# Searching among crystals that contain scandium for a given mean nearest-neighbour distance

The search concerns 12 crystals that contain scandium, and the goal is a mean nearest-neighbour distance of 2.699 Å, within 0.030 Å. With MS2 in GPAW 26.7.0, the candidates are calculated one at a time. Each candidate's mean atomic mass is known beforehand and appears in the table below.

```
candidate     structure  mean atomic mass (u)
ScNiSb     half-Heusler                 75.14
ScAgO2             R-3m                 46.21
ScPd2Sn         Heusler                 94.13
ScRhTe     half-Heusler                 91.82
ScAl3N4           P-43m                 22.74
BaScGeH           P-6m2                 63.98
ScNi2Sn         Heusler                 70.26
ScN             WC type                 29.48
ScAlGaN3           I4mm                 30.61
ScPt          CsCl type                120.02
ScRhS      half-Heusler                 59.98
ScAg          CsCl type                 76.41
```

Earlier results for crystals that contain scandium show that those with a higher mean atomic mass mostly have a larger mean nearest-neighbour distance. This trend guides the choice of candidates.

For ScNiSb, the first candidate, the calculation gives 2.617 Å. Below the target as it is, this result calls for a crystal with a higher mean atomic mass. The choice falls on ScRhTe, with 91.82 u, which gives 2.705 Å. With this result inside the tolerance, the search among the crystals stops here.